On the pressure required for a target volume per atom in NbB2 (P6/mmm)

The question addressed here is at which pressure the volume per atom of NbB2 (P6/mmm) equals 9.086 Å³ to within 0.010 Å³. Calculations with r2SCAN in the unnamed plane-wave code are used to answer it. The available runs are restricted to the settings 0, 2, 4 and 6 GPa.

The initial run is made at 0 GPa and gives 9.231 Å³.

As the current value is too high and pressure lowers the volume per atom, the search moves to 2 GPa. The result there is 9.169 Å³.

From the last two runs, a linear estimate puts the target at approximately 4.7 GPa. The next run is therefore at 4 GPa, the nearest setting available, and gives 9.110 Å³.

The last step moved in the right direction but not far enough. The next run, at 6 GPa, goes further and gives 9.052 Å³.

No setting meets the tolerance. The target of 9.086 Å³ lies between the results for the neighbouring settings 4 GPa and 6 GPa, but neither is close enough. The nearer of the two is 4 GPa, with 9.110 Å³. Linear interpolation between the two results reaches the target at about 4.8 GPa.